### Finding the pressure that gives TiAlCu2 (Heusler) the wanted mean nearest-neighbour distance

At which pressure does TiAlCu2 (Heusler) have a mean nearest-neighbour distance of 2.54 Å? We accept a deviation of 0.01 Å. The calculations use PBEsol in VASP 6.6.1. The available settings are 0, 4, 8 and 16 GPa. No other values can be used.

Run 1 is at 0 GPa. We get 2.58 Å.

The current value is too high. Because pressure usually brings the atoms closer together, the next setting is 8 GPa. This run gives 2.54 Å. This is within the tolerance, so the search ends.